One candidate at a time, MACE-MPA-0 calculations in MACE 0.3.16 give the formation energy of 11 crystals that contain aluminium until one reaches −0.5687 eV/atom, within 0.1000 eV/atom.

Below, the mean nearest-neighbour distance of each candidate, taken from earlier calculations.

| candidate | structure | mean nearest-neighbour distance (Å) |
|---|---|---|
| AlMoN2 | Pmma | 2.07 |
| ZrAl2PbO6 | Imm2 | 1.99 |
| Sc2AlBiO6 | R-3 | 2.02 |
| Al7GaN8 | Cm | 1.91 |
| AlIn2P3 | P3m1 | 2.48 |
| Mg2Al3GaO8 | C2/m | 1.87 |
| YAlO3 | Imma | 1.98 |
| AlGa2PN2 | Cm | 2.02 |
| Al3Co | P-3m1 | 2.52 |
| AlNiCu | I4mm | 2.49 |
| La2YAl3O9 | P-3m1 | 2.04 |

The choice rests on earlier results for crystals that contain aluminium. There, the formation energy is mostly higher where the mean nearest-neighbour distance is larger.

1. To begin, Mg2Al3GaO8 was calculated. It gives −2.8744 eV/atom.
2. The last result is below the target, so the search moves to a larger mean nearest-neighbour distance. AlIn2P3, with 2.48 Å, gives −0.3362 eV/atom.
3. Too high. A crystal with a smaller mean nearest-neighbour distance comes next: AlMoN2, at 2.07 Å. It gives −0.5927 eV/atom.

Done in three runs: this crystal is the one that was looked for.